Searching among crystals that contain manganese for a chosen band gap

The search covers 12 crystals that contain manganese, with the goal of a band gap of 2.4 eV within 0.1 eV. One candidate at a time is calculated with LDA+U, run in VASP 6.6.1. The calculations start from structures that had previously been relaxed with PBEsol.

The mean atomic mass is already known for each candidate and is listed in the following table.

| candidate | structure | mean atomic mass (u) |
|---|---|---|
| MnAsPO6 | P312 | 28.5 |
| BaY2MnO5 | Immm | 50.0 |
| DyMn2Si2 | I4/mmm | 65.7 |
| MnBi2Se4 | C2/m | 112.7 |
| BaSrMn2O6 | Fm-3m | 43.1 |
| SrMnTeO6 | P312 | 40.7 |
| Nb2MnO6 | P4_2/mnm | 37.4 |
| MnP2O6 | P-31m | 23.7 |
| Ca3MnO4 | C2/m | 29.9 |
| La2Mn2O7 | Fd-3m | 45.4 |
| Mn4ZnCdO8 | F222 | 37.5 |
| Mg3MnO4 | C2/m | 24.0 |

Previous work on crystals that contain manganese indicates that a higher mean atomic mass usually accompanies a smaller band gap. This relation helps decide which candidate to try next.

The first calculation, for BaY2MnO5, yields a band gap of 0.0 eV.

The value is below the target. The next candidate therefore has a lower mean atomic mass: MnP2O6, at 23.7 u, gives 4.1 eV.

A straight line through the last two results puts the target at a mean atomic mass of about 34.6 u. Of the crystals left, Nb2MnO6 comes nearest (37.4 u), and it gives 1.0 eV.

Joining the last two results with a straight line points to a mean atomic mass of about 31.2 u. Among those still untried, Ca3MnO4 (29.9 u) is nearest, and its result is 2.4 eV.

This crystal meets the requirement, and the search is complete after four runs.